Search for the pressure at which Sb (Pm-3m) reaches a target volume per atom

For Sb (Pm-3m), the pressure is varied until the volume per atom is 26.96 Å³ within 0.10 Å³. All runs use r2SCAN in GPAW. Calculations can be run at 0, 2, 4, 6 and 8 GPa only.

First run at 0 GPa: 29.24 Å³. The current value is too high. It is known that pressure lowers the volume per atom. The next setting is therefore 4 GPa, giving 27.58 Å³.

Taking the last two runs as a straight line, the target falls at about 5.5 GPa. The closest setting available, 6 GPa, yields 26.93 Å³. This meets the target within the tolerance. The search ends after three runs.